Data on SnO2 (rutile): band gap versus biaxial strain in the (001) plane

Calculations with PBE+D3(BJ) in VASP were used to determine at which biaxial strain in the (001) plane the band gap of SnO2 (rutile) comes to 0.75 eV, within 0.01 eV. Runs are available at -1.6, -0.8, 0, +0.8 and +1.6 % and at no other settings, which means the setting in question can only be one of these.

Starting at 0 %, the calculation gives 0.79 eV.

Being too high, this value calls for a second run to settle the direction, made at +0.8 % and giving 0.72 eV.

The search ended without a setting inside the tolerance. Between the neighbouring settings 0 % and +0.8 %, the results bracket 0.75 eV, yet both miss it by too much. The closest is +0.8 % with 0.72 eV, while linear interpolation places the target near +0.46 %.